Which of 9 crystals that contain yttrium has a band gap of 1.103 eV, within 0.090 eV? We calculate the band gap candidate by candidate with LDA (VWN) in FLEUR. The structures come from a prior relaxation with PBEsol.

We start from the mean atomic mass, which is known for all candidates:

```
candidate             mean atomic mass (u)
YScGaAu (F-43m)                     100.14
YAlN2 (I4_1/amd)                     35.98
YNiBi (half-Heusler)                118.86
YAl2GaN4 (P-42m)                     33.58
LaYAl2O6 (P4/mmm)                    37.78
YSe (rock salt)                      83.94
Y3Ag2Ir (P-3m1)                     112.45
Y2Sc3N5 (C2/m)                       38.27
YZnGaO4 (R3m)                        41.14
```

Among crystals that contain yttrium, a higher mean atomic mass has mostly gone together with a smaller band gap in earlier results, and the search makes use of this.

We begin with YAl2GaN4 and find 1.865 eV.

The result lies above the target. We move to a higher mean atomic mass and choose Y2Sc3N5 (38.27 u), which yields 0.000 eV.

Since the result is too low, we go to a lower mean atomic mass: YAlN2, at 35.98 u, gives 1.043 eV.

With its value inside the tolerance around the target of 1.103 eV, this crystal completes the search after three runs.